Which of 9 crystals that contain sulfur has an effective hole mass of 1.631 mₑ, within 0.060 mₑ? The effective hole mass is calculated with vdW-DF-C09 in SIESTA, one candidate at a time. Before these calculations, all structures had been relaxed with PBEsol. Known values of the band gap, from previous calculations, for all candidates:

```
candidate,band gap (eV)
Cd6TeSe3S2 (Cm),0.7
Zn5Te4S (R3m),0.7
K2S (Pnma),2.4
Na2S (Pnma),2.2
Li2S (Pnma),3.8
MgZn4Se4S (R3m),1.6
Rb2S (Pnma),2.1
Cd6Te2Se3S (Cm),0.6
LaLuMgS4 (I4mm),1.6
```

Previous results on crystals that contain sulfur indicate that the effective hole mass is mostly larger when the band gap is larger. This trend directs the search.

The first candidate is K2S. Its effective hole mass comes out as 1.823 mₑ.

This is too high, so the next candidate has a smaller band gap: Rb2S, with 2.1 eV. It gives 1.610 mₑ.

The search ends with this crystal.